I look for the pressure that gives Zn4Te2SeS (Amm2) a mean nearest-neighbour distance of 2.3785 Å, within 0.0030 Å. Method: PBEsol, run in VASP. Runs are possible at 0, 2, 4 and 6 GPa only.

The first run, at 0 GPa, gives 2.4464 Å. Current result: too high. Because pressure usually brings the atoms closer together, the next setting is 2 GPa. It gives 2.4204 Å. A straight line through the last two runs reaches the target at about 5.2 GPa. The nearest setting available is 6 GPa, which gives 2.3781 Å. This result is within the tolerance, so no further runs are needed.